## Searching crystals that contain gallium for a target transverse speed of sound

Among 12 crystals that contain gallium, we want one whose transverse speed of sound is 3.6 km/s, within 0.1 km/s. The transverse speed of sound is calculated for each candidate in turn, with LDA in SIESTA 5.4.2. For each candidate, the mean nearest-neighbour distance from earlier calculations is listed below.

```
candidate	structure	mean nearest-neighbour distance (Å)
AlGaBiP	Pmm2	2.48
GaP	zinc blende	2.35
GaP	wurtzite	2.34
GaInBiAs	R3m	2.56
GaCuO2	P6_3/mmc	1.86
Al2GaSb2As	P3m1	2.55
NaGa2AgSe4	I-4	2.47
AlGa2InO6	R3	1.93
AlGaAu	half-Heusler	2.60
GaInAs2	P3m1	2.50
Ga2AsP	P-4m2	2.38
Ga2RhRu	Heusler	2.58
```

Among crystals that contain gallium, those with a larger mean nearest-neighbour distance mostly have a lower transverse speed of sound, judging by earlier results. That shapes which candidate we try.

Our first run is on GaInAs2, which gives 2.4 km/s. Too low. Next is AlGa2InO6, whose mean nearest-neighbour distance is smaller at 1.93 Å, and it gives 4.0 km/s. Too high. Next is GaP (wurtzite), whose mean nearest-neighbour distance is larger at 2.34 Å, and it gives 3.6 km/s. This crystal fits the requirement, which wraps up the search after three runs.